Target: a minimum direct gap of 0.30 eV for InAlSb2 (R3m), within 0.01 eV. Setting: strain along [0001] under uniaxial stress. Method: PBE in CP2K. Calculations are available only at -3, -2, -1 and 0 %.

We start at 0 %. This gives 0.17 eV.

The search began at an end of the available settings. That result falls short of the target. The next candidate is −2 %, on the only side left. It yields 0.30 eV. The target is reached within the tolerance. In total, two runs were made.